## The volume per atom of YCuO2 (R-3m) as the share of Y replaced by In is varied

Using SevenNet-0+D3(BJ) in SevenNet, we searched for the share of Y replaced by In at which YCuO2 (R-3m) has a volume per atom of 14.9 Å³, within 0.1 Å³. Only 0, 33.3, 66.7 and 100 % are available as settings for the runs.

We started at 0 %. This gives 15.4 Å³. The result of the first run was too high. That run used a setting at the end of the range, so only one side was left to search. With 33.3 %, the value was 14.9 Å³. The result is close enough to 14.9 Å³, so no further runs were needed.